For Te (Pm-3m), runs with PBEsol in VASP 6.6.1 search for the pressure that brings the lattice parameter a to 3.15 Å, within 0.01 Å. Sampling is restricted to 0, 1.5, 3 and 4.5 GPa, with nothing in between.

The search begins at 3 GPa, with a result of 3.10 Å.

It is known that pressure usually shortens the lattice parameters. With the current value too low, that points to 0 GPa, and the run there gives 3.15 Å.

This falls within the tolerance, so the search for 3.15 Å ends with two runs.